Lattice thermal conductivity at 300 K of Cs2SnCl6 (Fm-3m) as a function of pressure

For Cs2SnCl6 (Fm-3m), the lattice thermal conductivity at 300 K depends on the pressure. This search finds the pressure that gives a lattice thermal conductivity at 300 K of 1.37 W/(m K), within 0.05 W/(m K). The calculations are done with PET-OMAD-S in UPET 0.3.1. The available settings are limited to 1.5, 3, 4.5 and 6 GPa.

Run one uses 6 GPa. It yields 1.68 W/(m K). The first run used the setting at one end of the range, and its value is too high. Only settings on one side of it remain. The next run uses 3 GPa. It gives 1.02 W/(m K).

The linear estimate through the two latest points is 4.6 GPa. Rounded to an available setting, this is 4.5 GPa. The calculation there gives 1.34 W/(m K). This meets the tolerance. The workflow ends the search.